The aim was to find which of 12 crystals that contain phosphorus had a lattice thermal conductivity at 300 K of 10.18 W/(m K), within 2.00 W/(m K). The lattice thermal conductivity at 300 K was calculated with r2SCAN in the unnamed code, one candidate at a time.

The mean atomic mass was already known for every candidate, as listed below.

```
candidate,mean atomic mass (u)
Al2GaInP4 (P-4m2),45
Ga7As6P (R3m),69
GaAlP2 (Pmn2_1),40
Ga2In4As3P3 (P3m1),76
AlIn2SbP2 (P3m1),73
Al4SbAs2P (R3m),51
Ga3In2As2P3 (R3m),68
GaInSbP (P3m1),84
Al7As6P (R3m),48
GaIn4Bi2P3 (Imm2),104
Ga3As2P (I-4m2),65
Ga6SbAs4P (P3m1),73
```

Earlier results for crystals that contain phosphorus had shown that those with a higher mean atomic mass mostly had a lower lattice thermal conductivity at 300 K. This guided the choice of candidates.

The first candidate was Ga3As2P, with a lattice thermal conductivity at 300 K of 36.45 W/(m K).

The value lay above the target. GaIn4Bi2P3, with a higher mean atomic mass of 104 u, was calculated next and gave 2.85 W/(m K).

The value lay below the target. GaInSbP, with a lower mean atomic mass of 84 u, was calculated next and gave 8.88 W/(m K).

This crystal was the one sought, and no further candidates were examined.